Among 9 crystals of space group C2, we search for one with a band gap of 1.1 eV within 0.1 eV. Candidates are computed one by one using PBEsol in CP2K. The structures used here come from relaxations with LDA.

For every candidate, mean atomic mass is known in advance:

```
candidate	mean atomic mass (u)
In2Cu2Se3S	78
BaSr2Zn3O6	50
LaScTaNbO8	49
LaScNb2O8	41
LaScTa2O8	56
Al2Cu2Se3S	56
TaNb2CN2	68
Tl2Cu2Se3S	101
Ga2Cu2Se3S	67
```

Within crystals of space group C2, previous results link a higher mean atomic mass mostly to a smaller band gap. The next candidate is chosen with this in mind.

For LaScTaNbO8, the first candidate, the calculated band gap is 3.4 eV. A higher mean atomic mass is needed, and In2Cu2Se3S (78 u) is calculated next, returning 0.0 eV. From a straight line through the two latest points, the target lies near a mean atomic mass of 69 u. We calculate TaNb2CN2, at 68 u, and obtain 0.0 eV. Next is Al2Cu2Se3S, whose mean atomic mass of 56 u is lower. Its result is 1.1 eV. The result matches the target of 1.1 eV, so this crystal is the one sought.